For SrHgO2 (R-3m), the biaxial strain in the (0001) plane giving a mean nearest-neighbour distance of 2.1166 Å within 0.0005 Å is sought through r2SCAN calculations in VASP. The accessible settings are limited to -1.5, -0.75, 0, +0.75 and +1.5 %.

Initially, at 0 %, the value is 2.1192 Å. Because stretching a crystal usually moves its atoms apart, a result that is too high points to -0.75 % as the next setting. This run gives 2.1168 Å. This value is within the tolerance, and the search stops here after two runs.